Among 11 point defects in crystals that contain silicon, one with a maximum gap near the Fermi level of 0.5 eV (tolerance 0.1 eV) is sought. Candidates are calculated one by one using r2SCAN in VASP.

Starting point: change in volume per atom per candidate, from earlier calculations.

| candidate | crystal structure | defect | change in volume (%) |
|---|---|---|---|
| Si7Ge | P3m1 | Sb-doped, cell of 32 atoms | 1.33 |
| SiGe7 | P3m1 | 3.57% Ga | −0.02 |
| Si2GeSnO8 | Pm | 25% Al | 1.94 |
| Si6GeC5 | P31m | P-doped, cell of 36 atoms | 0.22 |
| CdSiP2 | I-42d | Ge-doped, cell of 32 atoms | 0.70 |
| SiGeO4 | P-42_1m | Sn-doped, cell of 24 atoms | 3.96 |
| Si7SnC8 | Cm | In-doped, cell of 32 atoms | 3.02 |
| Si3N4 | P31c | C-doped, cell of 28 atoms | 1.06 |
| SiN2 | Pa-3 | Ge-doped, cell of 24 atoms | 2.02 |
| Si3Sn | P-4m2 | Sb-doped, cell of 32 atoms | −0.25 |
| Si5Ge2 | R-3m | 8.33% Ga | 0.02 |

Among point defects in crystals that contain silicon, a larger change in volume per atom has mostly gone with a larger maximum gap near the Fermi level in earlier results, and the search uses this to choose the next candidate.

Run 1: Sb-doped Si3Sn, 0.3 eV. Below target. The next candidate, SiGe7 with 3.57% Ga, has a larger change in volume per atom of −0.02 % and returns 0.2 eV. Contrary to the guiding rule, SiGe7 with 3.57% Ga is further from the target. Other factors besides change in volume per atom are involved, and the search goes on. Since the result is below target, Si5Ge2 with 8.33% Ga is chosen for its larger change in volume per atom of 0.02 %. It gives 0.5 eV. This crystal meets the target, and no further candidates need to be checked.